Which of 9 single layers that contain selenium has an effective hole mass of 0.846 mₑ, within 0.080 mₑ? Candidates were calculated one after another with GLLB-SC in GPAW. Prior to these calculations, all structures were relaxed with PBE. Values of the band gap from earlier calculations are available for all candidates and are collected in the table below.

| candidate | band gap (eV) |
|---|---|
| Mo2Te2SeS | 1.670 |
| SnSeS | 1.813 |
| Mg2SiSe6S | 2.509 |
| ZrSeS | 1.461 |
| GeSeS | 0.471 |
| Mg2SnSe6S | 2.863 |
| ZrSe2 | 1.324 |
| In6Se5S | 2.622 |
| YInSe2Cl2 | 4.186 |

Guided by earlier results for single layers that contain selenium, candidates were chosen on the basis that a larger band gap mostly goes with a larger effective hole mass among them. The first candidate, ZrSe2, gives an effective hole mass of 0.228 mₑ. Being too low, the value calls for a larger band gap. For SnSeS, with 1.813 eV, the result is 0.403 mₑ. Following the linear estimate of about 3.051 eV for the band gap, the next candidate was Mg2SnSe6S (2.863 eV), which yields 0.670 mₑ. With the value below the target, we turned to YInSe2Cl2, whose band gap is larger at 4.186 eV, giving 0.994 mₑ. With the results in hand and the search rule applied, the wanted crystal is expected to have a band gap between 2.863 eV and 4.186 eV. Among the candidates not yet tried, none lies in that range, and the search therefore ends here. The closest value was found for YInSe2Cl2, namely 0.994 mₑ.